The task is to find which of 14 crystals of space group R3m has a maximum zone-centre phonon frequency without LO shift of 513.92 cm⁻¹, to within 20.00 cm⁻¹. The maximum zone-centre phonon frequency without LO shift is calculated for one candidate at a time with PET-MAD-S 1.6 in UPET 0.3.1.

For each candidate, the bulk modulus from previous calculations is tabulated below.

```
candidate    bulk modulus (GPa)
Si4GeSn5                   55.0
Be3Cd4Te6Se                45.2
BaHfBiAs                   55.5
SrHfBiSb                   51.5
NaLiBrCl                   27.6
CaScAgN2                   86.2
TiWBC                     245.6
NbSi4C5                   204.9
Al3GaInP5                  76.2
ScAl2InN4                 229.3
In4Sb2PN                   54.7
Cd5Te2Se2S                 44.4
GaIn4Bi5                   35.5
BaHfBiP                    56.4
```

Past results for crystals of space group R3m suggest that a higher bulk modulus mostly means a higher maximum zone-centre phonon frequency without LO shift, and this is used to guide the search.

First candidate: GaIn4Bi5, giving a maximum zone-centre phonon frequency without LO shift of 171.83 cm⁻¹.

This is below the target, so a crystal with a higher bulk modulus was chosen next: CaScAgN2, whose bulk modulus is 86.2 GPa. It gives 496.46 cm⁻¹.

This crystal meets the requirement, and no further candidates need checking.